The aim is to find the biaxial strain in the (0001) plane at which the strain normal to the plane of MgBi (WC type) comes to −1.06 %, within 0.30 %, using PET-OMAD-S calculations in UPET. Calculations can be carried out only at the following settings: -2, -1, +1 and +2 %.

The search starts at −2 %, which gives 2.92 %. Physically, a crystal that is stretched in a plane usually gets thinner across it. The value so far being too high, the next run uses −1 % and produces 1.32 %.

Using a straight line through the last two runs, the estimate is about +0.5 %. The nearest setting, +1 %, yields −1.14 %. That result lies within the tolerance, so the search stops here after three runs.